The question was which of 8 crystals that contain gallium would reach an elastic constant C33 of 76 GPa, to within 7 GPa. To answer it, the elastic constant C33 was calculated for one candidate after another with PET-OMAD-S, using UPET. From earlier calculations, the formation energy of every candidate was already known. These values are listed below.

```
candidate  structure  formation energy (eV/atom)
GaAgTe2        I-42d                     -0.2126
LiHfGa         P-6m2                     -0.2211
Ga3InAsN3       P3m1                     -0.1696
GaIn2BAs4        I-4                     -0.0996
YSc2GaN4      I4/mmm                     -1.4504
GaIn5Sb6        P3m1                     -0.0690
Ga4AsP3        I-42m                     -0.3775
GaInSbP3        P3m1                      0.0516
```

Among crystals that contain gallium, a higher formation energy had mostly come with a lower elastic constant C33 in earlier results, so this trend was followed when picking candidates.

First, GaIn2BAs4 was calculated, giving an elastic constant C33 of 97 GPa. The value was too high. The next candidate therefore had a higher formation energy: GaIn5Sb6, with -0.0690 eV/atom, which gave 85 GPa. Because the result was too high, the search turned to a higher formation energy. GaInSbP3, with a formation energy of 0.0516 eV/atom, gave 59 GPa. The search was stopped because no untried candidate had a formation energy between -0.0690 eV/atom and 0.0516 eV/atom, which was the range where the results and the search rule placed the wanted crystal. The nearest value found was 85 GPa, for GaIn5Sb6.